## Tuning the strain normal to the plane of CdTe (zinc blende) by biaxial strain in the (001) plane

At what biaxial strain in the (001) plane is the strain normal to the plane of CdTe (zinc blende) equal to -3.462 %, within 0.300 %? We answer with SCAN runs in GPAW. The search is restricted to -2.4, -1.2, +1.2 and +2.4 %, since no other settings can be run.

Run 1, at +1.2 %, gives -1.623 %. Because a crystal that is stretched in a plane usually gets thinner across it, a result that is too high calls for +2.4 % next. It gives -3.278 %. This is within the tolerance, and the search stops here, after two runs.